We search 11 crystals that contain selenium for one with a formation energy of −0.11 eV/atom, within 0.02 eV/atom. Each candidate is calculated separately with revPBE+D3(BJ) in CP2K. The table lists the mean nearest-neighbour distance of each candidate from earlier calculations.

```
candidate,mean nearest-neighbour distance (Å)
Zn2Hg2SeS3 (P3m1),2.41
Hg5TeSe4 (I-4m2),2.69
Cd5TeSe4 (I-4m2),2.67
TeSe (C2),2.70
Zn5TeSe4 (I-4m2),2.47
Cd4Se3S (P-43m),2.58
In2Se3 (Imm2),2.58
Cd2HgSe2S (I-4m2),2.60
Hg4Te2SeS (Pm),2.65
HgSe (wurtzite),2.67
LiGaSe2 (Ima2),2.38
```

In crystals that contain selenium, a higher formation energy mostly goes with a larger mean nearest-neighbour distance, according to earlier results. This guides the search. We start with Cd5TeSe4, which gives −0.46 eV/atom. Below target. TeSe has a larger mean nearest-neighbour distance, 2.70 Å, and gives −0.01 eV/atom. A straight line through the last two results puts the target at a mean nearest-neighbour distance of about 2.69 Å. Of the remaining crystals, Hg5TeSe4 comes nearest (2.69 Å). It gives −0.10 eV/atom. That matches −0.11 eV/atom. The search ends after three runs.